A target volume per atom among crystals of four elements

Which of 14 crystals of four elements has a volume per atom of 34.221 Å³, within 0.900 Å³? The volume per atom is calculated with PBE in VASP, one candidate at a time.

We already know the mean atomic mass of all candidates. Here it is:

| candidate | structure | mean atomic mass (u) |
|---|---|---|
| MgZn2CdSe4 | P3m1 | 73 |
| KZr2AlO6 | Amm2 | 34 |
| ZrHfSn2Se8 | C2/m | 95 |
| MgZnCd2Te4 | I-42m | 103 |
| AlGaIn6Te8 | Amm2 | 113 |
| Sm2Cr15Ga2C3 | R-3m | 57 |
| LaLuY2O6 | P3m1 | 59 |
| ZrNb2Si2N5 | R3m | 40 |
| ZnSnPF | P4/mmm | 59 |
| Al6InAs6P | Imm2 | 54 |
| Zn2GeP2I2 | C2 | 74 |
| Sc2Al3InN6 | C2/m | 31 |
| ScAl2InN4 | R-3m | 34 |
| DyCo2AsP | Cmcm | 77 |

In earlier results for crystals of four elements, those with a higher mean atomic mass mostly had a larger volume per atom. This rule shapes which candidate comes next.

The search opens with ScAl2InN4. Its volume per atom is 10.357 Å³. The result is too low. The next pick is MgZnCd2Te4, with a higher mean atomic mass of 103 u. It returns 34.022 Å³. That result is close enough to the target of 34.221 Å³. The search ends with this crystal.